The strain along [110] under uniaxial stress at which the mean nearest-neighbour distance of KVCuN2 (P-4m2) reaches 2.1280 Å, within 0.0007 Å, was determined from SevenNet-0 calculations performed with SevenNet 0.13.0. Only the settings -2, -1, 0, +1 and +2 % could be sampled in the calculations.

The first calculation, performed at 0 %, yielded 2.1354 Å. The value obtained so far was too high. Since stretching a crystal usually moves its atoms apart, the search moved to -2 %, which gave 2.1282 Å. The target of 2.1280 Å is thus met within the tolerance, and the search was concluded after two runs.